I sought the share of Mo replaced by Ta at which the volume per atom of WMo3N4 (P-6m2) comes to 10.60 Å³ with a tolerance of 0.02 Å³, running r2SCAN calculations in the unnamed plane-wave code at several settings. Calculations are available only at the following settings: 0, 33.3, 66.7 and 100 %.

I started the search at 33.3 %, where the value comes out as 10.29 Å³. Being below the target, this result calls for a second run to establish the direction. At 0 % I obtain 10.12 Å³. A straight line through the last two runs reaches the target at about 94 %. The nearest available setting is 100 %, and there I obtain 10.61 Å³. This meets the target of 10.60 Å³ within the tolerance, which concludes the search.